The biaxial strain in the (010) plane at which SiGe7 (Cm) reaches a given mean nearest-neighbour distance

This part of the data set asks at which biaxial strain in the (010) plane the mean nearest-neighbour distance of SiGe7 (Cm) reaches 2.416 Å, within 0.003 Å. The answer comes from calculations with r2SCAN in GPAW. Calculations exist at -2, -1, 0, +1 and +2 %. Settings in between were not run.

A first run is made at 0 %. It gives 2.432 Å.

The current value is too high, and stretching a crystal usually moves its atoms apart. The search therefore moves to −1 %, which gives 2.418 Å. That lies close enough to the target of 2.416 Å, so no further runs are needed.